The task is to find which of 8 crystals that contain sulfur reaches a band gap of 1.449 eV ±0.090 eV. Candidates are run one by one with PBE0 in Quantum ESPRESSO. Geometries come from an earlier relaxation with r2SCAN. Each candidate's mean atomic mass is known in advance:

| candidate | mean atomic mass (u) |
|---|---|
| OsS2 (Pnnm) | 84.8 |
| ZrTiS4 (C2/m) | 44.6 |
| KNaAg4S3 (Cm) | 65.5 |
| RuS2 (Pnnm) | 55.1 |
| LaScB2S6 (R-3) | 39.8 |
| K2Ag4S3 (C2/m) | 67.3 |
| MgScS2I (I-4m2) | 52.1 |
| FeS2 (Pnnm) | 40.0 |

Earlier results for crystals that contain sulfur show that a higher mean atomic mass mostly goes with a smaller band gap, which guides the choice here.

First candidate RuS2, result 2.347 eV. Too high. A higher mean atomic mass should help, so K2Ag4S3 (67.3 u) comes next and yields 1.563 eV. Above the target. A higher mean atomic mass is tried with OsS2 (84.8 u), which gives 1.512 eV. So this one matches 1.449 eV, and the search ends here.